For TiTaAl10 (R-3), we are looking for the biaxial strain in the (11-20) plane that gives a volume per atom of 15.769 Å³ within 0.020 Å³. Each run is a PBEsol calculation in SIESTA. Runs are only possible at -1.5, -1, -0.5 and 0 %.

Starting from 0 %, we get 15.978 Å³. Our current value is too high, and stretching a crystal usually gives it more volume. That tells us which side to search, so the next setting was -0.5 %, giving 15.871 Å³.

From the last two points, a straight line hits the target at roughly -0.98 %. The closest setting on offer is -1 %, with a result of 15.765 Å³. With that inside the tolerance, we can stop. The search used three runs altogether.